Using LAMMPS 22 Jul 2025 at the rigid-ion Morse level, we searched for the biaxial strain in the (010) plane giving BaCa3O4 (C2/m) a mean nearest-neighbour distance of 2.387 Å, within 0.001 Å. Calculations can only be run at the following settings: -2.25, -1.5, -0.75 and 0 %.

We started at -0.75 %, which gives 2.397 Å. The current value is too high. As stretching a crystal usually moves its atoms apart, -1.5 % is the sensible next step, and it gives 2.387 Å. This is close enough to 2.387 Å, and the search ends after two runs.